Setting the density of TiS2 (rutile) by adjusting the pressure

We look for the pressure that brings the density of TiS2 (rutile) to 3.36 g/cm³, allowing a deviation of 0.01 g/cm³. Each run uses HISS in the unnamed code. We are restricted to runs at 0, 2, 4 and 6 GPa.

Starting at 0 GPa, we obtain 3.22 g/cm³. The value so far is too low. Since pressure raises the density, the next setting to try is 2 GPa, which gives 3.28 g/cm³.

From a straight line through the two latest points, the target should be near 4.7 GPa. At 4 GPa, the nearest possible setting, we get 3.34 g/cm³. The last step went the right way but not far enough, so the next run is at 6 GPa, further on. It gives 3.39 g/cm³. Since 4 GPa and 6 GPa are neighbouring settings whose results enclose the target of 3.36 g/cm³, and neither result falls within the tolerance, no available setting meets the target. We report 4 GPa, which comes closest with 3.34 g/cm³. A straight line between the two results puts the target at about 4.8 GPa.